Which of 10 crystals that contain niobium has a density of states near the Fermi level of 0.9 states/eV per atom, within 0.1 states/eV per atom? The density of states near the Fermi level is calculated with LDA in ABINIT 10.8.3 for one candidate at a time.

Listed below is the volume per atom of each candidate, taken from earlier calculations.

```
candidate  structure  volume per atom (Å³)
Nb3Os          Pm-3n                16.393
NbSi2         P6_422                14.142
NbWMo2       Heusler                15.582
NbP          WC type                15.346
NbN        rock salt                10.341
TiNbC2        P4/mmm                10.322
Nb3Sn          Pm-3n                17.818
NbP        rock salt                15.560
TiNbN2         P-6m2                 9.902
TaNbC2          R-3m                10.782
```

For crystals that contain niobium, earlier results indicate that the density of states near the Fermi level is mostly higher where the volume per atom is larger. The search uses this as a guide.

Calculated first, NbN gives 0.4 states/eV per atom. Too low a result calls for a larger volume per atom, and NbSi2, with 14.142 Å³, gives 0.4 states/eV per atom. That is too low, so a crystal with a larger volume per atom comes next: Nb3Sn, whose volume per atom is 17.818 Å³. It gives 1.5 states/eV per atom. On a straight line through the two latest results, the target lies near a volume per atom of 15.813 Å³. Among the remaining candidates, NbWMo2 (15.582 Å³) is closest and yields 0.5 states/eV per atom. Linear estimation from the last two results suggests a volume per atom of about 16.476 Å³. Nearest among those left is Nb3Os, with 16.393 Å³, which gives 0.7 states/eV per atom. Taken together, the results so far and the rule guiding the search place the sought crystal at a volume per atom between 16.393 Å³ and 17.818 Å³. None of the candidates not yet computed falls in that range, so the search closes after five runs without a match. The nearest value came from Nb3Os, at 0.7 states/eV per atom.